The task is to find the share of Zn replaced by Cd that gives LiZnAs (half-Heusler) a longitudinal speed of sound of 4.010 km/s, to within 0.040 km/s. The longitudinal speed of sound is calculated with PET-OMAD-S in UPET. Only the settings 0, 25, 50, 75 and 100 % can be computed.

We begin at 75 %. The result is 4.275 km/s. The result lies above the target. A single run cannot reveal the trend, so the next run is at 25 %. The value there is 4.648 km/s. That step took the result in the wrong direction. At 100 %, on the opposite side, the value is 4.012 km/s. This lies within the tolerance. The search ends here.